At which share of Zn replaced by Mg does the volume per atom of ZnO (rock salt) come to 9.559 Å³, within 0.006 Å³? Calculations with PBEsol, carried out in SIESTA, are used to answer this. Calculations can be carried out only at the following settings: 0, 25, 50, 75 and 100 %.

The initial calculation at 25 % yields 9.617 Å³. This value is too high. Since a single run does not show in which direction to move, a second run is made at 0 %. It gives 9.651 Å³. The straight line through the two most recent results meets the target at roughly 68 %. At 75 %, the nearest setting available, the result is 9.556 Å³. This is within the tolerance, and the search ends here.